Maximum zone-centre phonon frequency without LO shift screening of crystals that contain tantalum against a target value

Among 14 crystals that contain tantalum, one is sought whose maximum zone-centre phonon frequency without LO shift equals 636 cm⁻¹ to within 30 cm⁻¹. Calculations with PBEsol in the unnamed plane-wave code are made for a single candidate at a time. Earlier calculations give the following values of mean nearest-neighbour distance for the candidates.

```
candidate,mean nearest-neighbour distance (Å)
TiTa3Ru2 (P4/mmm),2.7305
Ta2NbSbO10 (Pmm2),1.9280
ScTa5 (P-62m),2.9104
HfTaNbN3 (I4mm),2.1735
TaAl3Ag2 (P4mm),2.8059
SrCaTa2O6 (P4/mmm),2.1605
HfTaNb2C2 (P3m1),2.1946
Hf2TaWN2 (P4mm),2.2288
KLiTa2O6 (R3),2.0108
ZrTaW2 (P2/m),2.7918
Ta3Al2W3 (R32),2.5946
ScZrTaO6 (P4_2nm),2.0116
TaCo2Rh (P4/mmm),2.5992
TaCuIr2 (P4/mmm),2.6793
```

For crystals that contain tantalum, previous results indicate that the maximum zone-centre phonon frequency without LO shift is mostly lower where the mean nearest-neighbour distance is larger, and the search makes use of this.

KLiTa2O6 is taken first, and its maximum zone-centre phonon frequency without LO shift is 935 cm⁻¹. With the value above the target, a candidate with a larger mean nearest-neighbour distance is needed, and Hf2TaWN2 (2.2288 Å) gives 529 cm⁻¹. A straight line through the two most recent results gives an estimated mean nearest-neighbour distance of 2.1713 Å for the target. HfTaNbN3, whose mean nearest-neighbour distance of 2.1735 Å is the nearest available, gives 611 cm⁻¹. With this the search is complete after three runs: this is the crystal required.